For Ti2O (CdI2 type), a density of 5.036 g/cm³ is wanted, with a tolerance of 0.008 g/cm³. The pressure is changed from run to run, and the density is calculated each time with LAK in VASP 6.6.1. Calculations can be run only at the following settings: 0, 2, 4 and 6 GPa.

The first run is made at 0 GPa, and a value of 4.933 g/cm³ is obtained.

So far the result is too low. It is known that pressure raises the density. Accordingly, 2 GPa is tried next, and 4.985 g/cm³ is obtained.

By a linear estimate through the last two points, about 4.0 GPa would be needed. The run is therefore made at 4 GPa, the nearest available setting, and gives 5.035 g/cm³.

This is within the tolerance, so the search is complete.